The mean nearest-neighbour distance of Zn5CdSe3S3 (Cm) depends on the biaxial strain in the (100) plane, and Stillinger-Weber runs in LAMMPS 22 Jul 2025 are used to find where it reaches 2.427 Å, within 0.002 Å. Only the settings -1.5, 0, +1.5 and +3 % are supported for runs.

At -1.5 %, the first run yields 2.395 Å.

The result is too low, and because stretching a crystal usually moves its atoms apart, the search moves to +1.5 %. This run gives 2.415 Å.

From the last two runs, a linear estimate places the target at about +3.3 %. At +3 %, the nearest setting available, the result is 2.426 Å.

This is within the tolerance of the target, and the search ends after three runs.